One candidate at a time, the shear modulus of 9 crystals of space group Fmm2 is calculated with PET-MAD-S 1.6 in UPET until one comes to 25.6 GPa within 6.0 GPa.

For each candidate, the volume per atom from earlier calculations is as follows.

<table>
<tr><th>candidate</th><th>volume per atom (Å³)</th></tr>
<tr><td>Ag2HgSnTe2S2</td><td>29.107</td></tr>
<tr><td>VWMoSi6</td><td>13.003</td></tr>
<tr><td>Ta4CN3</td><td>10.941</td></tr>
<tr><td>ZnCu2PbSe2S2</td><td>22.284</td></tr>
<tr><td>K2Na2Pb2PN3</td><td>23.129</td></tr>
<tr><td>TiZnCu2Se2S2</td><td>20.296</td></tr>
<tr><td>TaWMoSi6</td><td>13.621</td></tr>
<tr><td>NbWMoSi6</td><td>13.672</td></tr>
<tr><td>Cu12Sn3Sb</td><td>14.148</td></tr>
</table>

The choice is guided by earlier results for crystals of space group Fmm2: where the volume per atom is larger, the shear modulus is mostly lower.

The first candidate is K2Na2Pb2PN3, with a shear modulus of 12.2 GPa. The last result is too low, so a crystal with a smaller volume per atom comes next: ZnCu2PbSe2S2, at 22.284 Å³. It gives 23.6 GPa. The search ends with this crystal, which meets the target after two runs.